## Setting the band gap of Se (P3_221) by adjusting the strain along [11-20] under uniaxial stress

Problem: find the strain along [11-20] under uniaxial stress for which the band gap of Se (P3_221) is 0.43 eV, within 0.01 eV. Method: calculations with PBE+D3(BJ), carried out in Quantum ESPRESSO. The available settings are -1.6, -0.8, 0, +0.8 and +1.6 %, and no other values can be run.

Starting at 0 %, we obtain 0.40 eV. Too low so far. To learn which way the value moves, we make a second run at +0.8 %, which gives 0.43 eV. The search is therefore complete after two runs, with the result within the tolerance.